The task is to find the biaxial strain in the (001) plane at which the effective electron mass of HfTiO4 (C2/m) reaches 2.43 mₑ, within 0.03 mₑ, using r2SCAN calculations in the unnamed code. All calculations start from structures previously relaxed with PBEsol. Only the settings 0, +1.5, +3 and +4.5 % were available for the runs.

The first run, at 0 %, gives 2.24 mₑ. Starting at the edge of the range produced a result that was too low. The search therefore continues on the one remaining side with +3 %, for which the calculation gives 2.66 mₑ. From a linear estimate through the last two runs, the target lies near +1.4 %, so the next run is at +1.5 %, the closest setting available. It gives 2.45 mₑ. Here the target of 2.43 mₑ is met within the tolerance, after three runs in total.